The task is to find the shear strain between [001] and [010] that gives NaLiAl2O4 (C2/m) a minimum direct gap of 5.501 eV, to within 0.005 eV. The runs use PBEsol in the unnamed code. Calculations are available only at the following settings: 0, +1.2, +2.4 and +3.6 %.

A first calculation at +2.4 % yields 5.539 eV.

Since the result is too high and one run cannot tell the direction, a second run follows at +3.6 %. It gives 5.501 eV. Here the result meets the tolerance, and the search ends.